Tuning the density of HfNbSi2C4 (P3m1) by strain along [0001] under uniaxial stress

We determine the strain along [0001] under uniaxial stress for which the density of HfNbSi2C4 (P3m1) equals 6.187 g/cm³ within 0.004 g/cm³, and we do so by running PBEsol calculations in VASP 6.6.1. Only the settings -1.5, -0.75, 0, +0.75 and +1.5 % are open to us for calculations.

We start at 0 % and obtain 6.209 g/cm³.
The current value is too high, and stretching a crystal usually lowers its density. The next setting is therefore +0.75 %. It returns 6.188 g/cm³.
This meets the target of 6.187 g/cm³ within the tolerance, and the search finishes after two runs.